To find which of 14 crystals of space group I4mm reaches a formation energy of -1.614 eV/atom within 0.100 eV/atom, the candidates are calculated in turn with r2SCAN in the unnamed code. Earlier calculations provide the mean nearest-neighbour distance for every candidate, as shown in the following table.

| candidate | mean nearest-neighbour distance (Å) |
|---|---|
| Al3NiRu | 2.51 |
| KNa2AgO2 | 2.20 |
| TiNbMo | 2.73 |
| SrZnRuO4 | 1.96 |
| BaAuSi2Ge | 2.72 |
| SrMg2ZnIn | 2.90 |
| TaNbMoC3 | 2.19 |
| Sr2Ca2BiSbO | 2.78 |
| BaCa3Nb2Al2O12 | 2.06 |
| BaSr3Zr2Sn2O12 | 2.21 |
| Cd4SnTe2S3 | 2.67 |
| AlCoAg | 2.49 |
| SrMg2AlIn | 2.94 |
| LaIrSi3 | 2.54 |

For crystals of space group I4mm, earlier results indicate that the formation energy is mostly higher where the mean nearest-neighbour distance is larger. The search uses this to decide which candidate to try.

1. The first calculation is for AlCoAg. Its formation energy comes out as 0.022 eV/atom.
2. Because the value is too high, the search turns to SrZnRuO4, which has a smaller mean nearest-neighbour distance (1.96 Å). The calculation gives -1.555 eV/atom.

That meets the target of -1.614 eV/atom within the tolerance, and the search stops after two runs.